Task: search 15 crystals of four elements for an effective hole mass of 0.9 mₑ within 0.1 mₑ, running PBE in VASP 6.6.1 for one candidate at a time. Start from minimum direct gap, known for each candidate from earlier calculations.

\begin{tabular}{lr}
\hline
candidate & minimum direct gap (eV) \\
\hline
Li3SbTe4O12 (P1) & 2.59 \\
TiCdCu2Te4 (I-42m) & 0.42 \\
Lu2ZrS2N2 (P-6m2) & 1.21 \\
PbSbAsO6 (P312) & 2.39 \\
SrLuGaO4 (I4mm) & 3.75 \\
BaSrTi2O6 (R3m) & 2.35 \\
ZnCd3Te2Se2 (Cm) & 0.40 \\
YTlSeO (Pmm2) & 1.39 \\
YGaBN3 (P3m1) & 1.30 \\
Mg3CdSe2S2 (P3m1) & 2.05 \\
CsRbAu2Se2 (Amm2) & 1.84 \\
CaZnCd2O4 (Pm) & 0.71 \\
Al2GaP2N (Imm2) & 0.60 \\
YGa6InN8 (P-42m) & 1.26 \\
Sc2SiSnO7 (Cm) & 3.93 \\
\hline
\end{tabular}

Guide: in earlier results for crystals of four elements, the effective hole mass is mostly larger where the minimum direct gap is larger.

Calculating BaSrTi2O6 first yields an effective hole mass of 1.4 mₑ. Since the value is too high, YTlSeO follows, its minimum direct gap being smaller at 1.39 eV. It yields 0.6 mₑ. Linear estimate from the last two results: a minimum direct gap of about 1.75 eV. The closest remaining candidate is CsRbAu2Se2, at 1.84 eV. It gives 0.9 mₑ. Its value matches 0.9 mₑ within the tolerance, so this is the crystal looked for.